Suppose we need an effective hole mass of 2.84 mₑ, within 0.10 mₑ, and have 8 crystals of three elements to choose from. Using PBEsol+D3(BJ) in SIESTA 5.4.2, we calculate the effective hole mass of one candidate after another. The crystal structures were relaxed beforehand with another method, LDA.

The table below lists the band gap of every candidate, taken from earlier calculations.

| candidate | structure | band gap (eV) |
|---|---|---|
| AlGa4Sb5 | R3m | 0.394 |
| AlGa4N5 | R3m | 2.288 |
| AlGa4P5 | R3m | 1.421 |
| Si2CO6 | C2 | 6.362 |
| Si2SnO6 | C2 | 3.424 |
| MgSn2Br6 | P-31m | 1.532 |
| AlGa4As5 | R3m | 0.918 |
| MgSn2I6 | P-31m | 1.124 |

We can use a trend from earlier results: in crystals of three elements, a larger band gap usually comes with a larger effective hole mass. We start with MgSn2I6. Its effective hole mass comes out as 0.40 mₑ. Since the value is too low, the next candidate has a larger band gap: Si2SnO6 with 3.424 eV, giving 2.83 mₑ. So this is the crystal we wanted, found after two runs.